Which of the crystals that contain strontium has the wanted entropy at 298 K

Our target is an entropy at 298 K of 38 J/(K·mol of atoms), with a tolerance of 1 J/(K·mol of atoms), somewhere among 10 crystals that contain strontium. We calculate the candidates one by one with PBEsol in VASP 6.6.1. The table below lists the mean nearest-neighbour distance of every candidate, as known from earlier calculations.

| candidate | mean nearest-neighbour distance (Å) |
|---|---|
| Sr3PbO (Pm-3m) | 2.77 |
| SrCa (P4/mmm) | 4.01 |
| SrAgP (P6_3/mmc) | 2.76 |
| SrFe2As2 (I4/mmm) | 2.48 |
| Sr3CaBr2N2 (Pm) | 2.68 |
| SrCaMg4Sb4 (C2/m) | 2.93 |
| SrPb (Cmcm) | 3.26 |
| Sr2HN (R-3m) | 2.63 |
| SrCa3Te4 (Pm-3m) | 3.19 |
| SrCaW2O8 (I-4) | 1.91 |

The search is guided by a trend seen in earlier results for crystals that contain strontium. Those with a larger mean nearest-neighbour distance mostly also have a higher entropy at 298 K.

1. For the first candidate, SrFe2As2, the calculation gives 31 J/(K·mol of atoms).
2. Too low, so we choose a larger mean nearest-neighbour distance. The next candidate is Sr3PbO (2.77 Å), which gives 41 J/(K·mol of atoms).
3. Drawing a straight line through the last two results, we expect the target near a mean nearest-neighbour distance of 2.68 Å. The closest remaining candidate is Sr3CaBr2N2 at 2.68 Å, which gives 34 J/(K·mol of atoms).
4. The result is below the target. We move to a crystal with a larger mean nearest-neighbour distance, SrAgP at 2.76 Å, and obtain 38 J/(K·mol of atoms).

Its result is within the tolerance, so the search stops here with this crystal as the answer.